Calculations with PET-OMAD-S in UPET are used to find, among 14 crystals that contain tantalum, one whose elastic constant C44 is 32 GPa within 6 GPa. Candidates are taken one at a time.

Values of the formation energy for all candidates, obtained in earlier calculations, are collected in the table below.

```
candidate          formation energy (eV/atom)
Ta2CdMo (Heusler)                       0.268
TaGaC2 (P3m1)                           0.367
TaNbRu6 (P4/mmm)                       -0.165
HfTaSi (P4/nmm)                        -0.695
HfTa3CN3 (Pm-3m)                       -1.213
Ta3Ge (Pm-3n)                          -0.218
TaVSi2As2 (P4mm)                       -0.552
Ta3Nb (P4/mmm)                          0.001
Ta2NbMoC2 (P3m1)                       -0.509
TaNbN2 (P4/mmm)                        -1.141
TaGeSnC (P3m1)                          0.641
TaVN2 (P31m)                           -1.231
Ta8W (I4/mmm)                          -0.015
TaNb2WC4 (R3m)                         -0.442
```

For crystals that contain tantalum, previous results indicate that the formation energy and the elastic constant C44 tend to move in opposite directions, a higher formation energy mostly accompanying a lower elastic constant C44. The next candidate is chosen with this in mind.

First, TaNbRu6 is calculated, giving an elastic constant C44 of 162 GPa.

Since the result exceeds the target, TaGaC2 is chosen next for its higher formation energy of 0.367 eV/atom. Its value is 36 GPa.

This is the crystal sought, as its value is close enough to 32 GPa.